## Finding the biaxial strain in the (001) plane that gives Zr2HfTi3N6 (C2/m) the mean nearest-neighbour distance I want

The aim is to locate the biaxial strain in the (001) plane for which the mean nearest-neighbour distance of Zr2HfTi3N6 (C2/m) comes to 2.164 Å within 0.001 Å, using PBEsol in VASP. Keep in mind that the available settings are limited to -1.5, -1, -0.5 and 0 %.

At 0 %, the first result is 2.183 Å. The value so far is too high, and since stretching a crystal usually moves its atoms apart, the next setting to try is −1 %, which gives 2.173 Å. Following a linear estimate based on the last two runs, the target lies near −1.90 %. The nearest available choice, −1.5 %, gives 2.164 Å. That is within the tolerance of the target, so the search stops here.